Among 11 crystals that contain phosphorus, one with a volume per atom of 16.32 Å³ is wanted. Results within 0.60 Å³ count as a match. The volume per atom comes from PET-OMat-S calculations in UPET 0.3.1, done for one candidate after another.

For all candidates, the mean atomic mass is already available. The following table lists it.

```
candidate          mean atomic mass (u)
MnPBr (Pca2_1)                     55.3
Al3As2P (Cc)                       43.6
MnPbPF (P4/nmm)                    78.0
AlBPN (R3m)                        20.7
Al5GaSb5P (Pm)                     70.4
Co2Ni2As3P (Pmm2)                  61.4
AlTlAsP (Pmm2)                     84.3
GaIn2P3 (I-4m2)                    65.4
Mn2FeCo3P3 (Amm2)                  48.4
BP (rock salt)                     20.9
Gd2PSe (R-3m)                     106.1
```

We use a trend to guide the search. For crystals that contain phosphorus, earlier results link a higher mean atomic mass to a larger volume per atom in most cases.

1. The first crystal to be calculated is Mn2FeCo3P3. It gives 11.17 Å³.
2. This is too low. The next choice is Al5GaSb5P, which has a higher mean atomic mass of 70.4 u. Its result is 28.42 Å³.
3. From the last two results, a straight line points to a mean atomic mass near 55.0 u. Among those left, MnPBr has the closest value, 55.3 u. The calculation gives 16.66 Å³.

This crystal meets the target. No further candidates need to be checked.